The aim of this part of the work was to locate the strain along [110] under uniaxial stress for which the band gap of SiO2 (rutile) equals 8.65 eV within a tolerance of 0.01 eV. The calculations were carried out with G0W0@PBE in VASP. Prior to these calculations, the crystal structures were relaxed with LDA. Since runs are possible only at -2, -1, 0, +1 and +2 %, the answer is restricted to these values.

Starting at -1 %, we obtain 8.63 eV.

Being too low, this result called for a second run to establish the direction of change. At 0 %, we obtain 8.53 eV.

The previous step took the value further from the target, and the next calculation was therefore made at -2 %, on the other side. It yields 8.70 eV.

No available setting reached the target of 8.65 eV within the tolerance. Although it lies between the results for the adjacent settings -2 % and -1 %, both miss it, with -1 % coming closest at 8.63 eV. A straight line between the two results would reach the target at about -1.3 %.

A complete record of the runs discussed above is given in the table that follows, in the order of their execution.

```
strain (%)  band gap (eV)
-1                   8.63
0                    8.53
-2                   8.70
```